The goal is a film height of 2.773 Å for ZnCdCl4 (single layer), within 0.004 Å. We vary the biaxial strain in its plane and calculate with PBE in VASP. Calculations are available only at 0, +0.5, +1 and +2 %.

Run one uses 0 % and gives 2.853 Å. The search began at an end of the available settings. That result exceeds the target. The next candidate is +0.5 %, on the only side left. It yields 2.833 Å. A linear estimate from the last two runs gives about +2.00 %. We run at +2 %, the closest setting, and obtain 2.772 Å. The run at +2 % gives 2.772 Å and meets the target.